Goal of this search: a mean nearest-neighbour distance of 2.177 Å for Ba2BiSbO6 (R-3), with a tolerance of 0.001 Å. The setting varied is biaxial strain in the (0001) plane. Calculations use r2SCAN in VASP. We may pick from -1, -0.5, 0, +0.5 and +1 %. No other setting can be run.

At 0 %, the first run gives 2.186 Å. Our value is too high. Because stretching a crystal usually moves its atoms apart, the search moves toward -0.5 %. That run gives 2.181 Å. Draw a straight line through the last two results. It hits the target at about -0.90 %. We run the nearest setting, -1 %, and get 2.177 Å. This is within the tolerance. The search ends.